Goal: among 10 films that contain oxygen, find one whose electron affinity is 1.7 eV within 0.1 eV. Method: HSE03 calculations in the unnamed plane-wave code, one candidate after another. The crystal structures were relaxed beforehand with a different method, PBEsol.

Earlier calculations give the band gap of each candidate, as listed below.

| candidate | crystal structure | film | band gap (eV) |
|---|---|---|---|
| Sc2TiSiO7(010) | Cm | 4.3 Å | 4.63 |
| Ta2O5(010) | Cmmm | 13.0 Å | 2.09 |
| Y2Si2O7(110) | C2/m | 10.7 Å | 5.57 |
| KLaTi2O6(100) | I-42m | 5.5 Å | 4.49 |
| Li10V3Al5Co2O20(100) | – | 10 Å, Co at the surface | 0.38 |
| YNbO4(100) | P2_1 | 5.1 Å | 3.92 |
| NbVO5(010) | Cm | 9.2 Å | 2.87 |
| TaAlO4(001) | C2/m | 12.3 Å | 5.26 |
| MgZn2CuO4(110) | – | 8 Å, Mg at the surface | 2.78 |
| Zn2CuGeO4(110) | – | 8 Å, Ge at the surface | 2.34 |

Among films that contain oxygen, a larger band gap mostly goes with a smaller electron affinity, as earlier results show. We use this to choose among the candidates.

1. Starting with YNbO4(100), we obtain 3.8 eV.
2. This is too high, so the next candidate should have a larger band gap. We take Y2Si2O7(110), whose band gap is 5.57 eV. It gives 1.7 eV.

This crystal meets the target of 1.7 eV within the tolerance. The search ends here, after two runs.